**Cd4Te2SeS (P3m1): setting the mean nearest-neighbour distance by biaxial strain in the (0001) plane**

For Cd4Te2SeS (P3m1), the biaxial strain in the (0001) plane is varied until the mean nearest-neighbour distance reaches 2.677 Å, within 0.001 Å. Each value comes from r2SCAN in VASP 6.6.1. Runs are only possible at the settings -1.5, -0.75, 0, +0.75 and +1.5 %.

We start at 0 % and obtain 2.679 Å.

The current result is too high, and stretching a crystal usually moves its atoms apart. The search therefore moves to -0.75 % and obtains 2.674 Å. Neither -0.75 % nor 0 % gives a result within the tolerance, although the target 2.677 Å lies between them and no setting lies in between. Of the two, 0 % is closer, with 2.679 Å. A linear estimate places the target at about -0.30 %.